Which of 10 crystals that contain scandium has a band gap of 3.4 eV, within a tolerance of 0.1 eV? To answer this, the band gap of individual candidates is calculated in turn with PW91 in VASP. Prior to these calculations, the crystal structures were relaxed with PBEsol. The following table lists the known mean atomic mass of each candidate.

| candidate | mean atomic mass (u) |
|---|---|
| ScGeSe2I (I-4m2) | 80.49 |
| ScTiCu2 (Pmm2) | 54.98 |
| Sc2GeTe2Se2 (Imm2) | 82.24 |
| ScAg (CsCl type) | 76.41 |
| ScAl4InN6 (Cm) | 29.31 |
| ScAlO3 (R32) | 23.99 |
| Sc2O3 (P-3m1) | 27.58 |
| ScSe (rock salt) | 61.96 |
| Na3ScAs2 (Cmmm) | 43.96 |
| YScAl2O6 (P2_1/c) | 28.38 |

Among crystals that contain scandium, a higher mean atomic mass has generally been found to accompany a smaller band gap in earlier results. The selection of candidates is guided accordingly.

1. Starting with ScAl4InN6, the calculated band gap is 2.9 eV.
2. The result is below the target, which points to a crystal with a lower mean atomic mass. For ScAlO3, with a mean atomic mass of 23.99 u, the value obtained is 4.4 eV.
3. The straight line defined by the last two results reaches the target at a mean atomic mass of approximately 27.54 u. The next calculation is therefore made for Sc2O3, whose mean atomic mass of 27.58 u is closest, and gives 3.5 eV.

This crystal is therefore the one that was sought, and the search ends after three runs.